For Ta2Nb2VN5 (C2/m), the pressure is sought at which the lattice parameter b amounts to 3.0474 Å, with a tolerance of 0.0010 Å. Calculations with PET-OMAD-S in UPET serve to find it. The settings open to calculation are restricted to 0, 3, 6 and 9 GPa.

A value of 3.0582 Å results from the first run, at 0 GPa. The value obtained so far is too high. Since pressure usually shortens the lattice parameters, the next run is made at 3 GPa, which gives 3.0472 Å. The tolerance is thereby met, and no further runs are needed. Interpolated between the runs, the setting for exactly 3.0474 Å is about 2.95 GPa.